The aim is the thickness of a hydrogen-capped film with (0001) faces at which the minimum direct gap of C (P6_3/mmc) comes to 7.80 eV, within 0.04 eV. The runs use non-SCC DFTB+LJ in DFTB+ 25.1. The accessible settings are limited to 6.2, 10.4, 14.6 and 18.7 Å.

A first calculation at 18.7 Å returns 7.63 eV.

Since the first run sat at the edge of the available settings and fell short of the target, the search can move in one direction only. 14.6 Å comes next and yields 7.78 eV. The value falls within the tolerance, and no further runs are needed.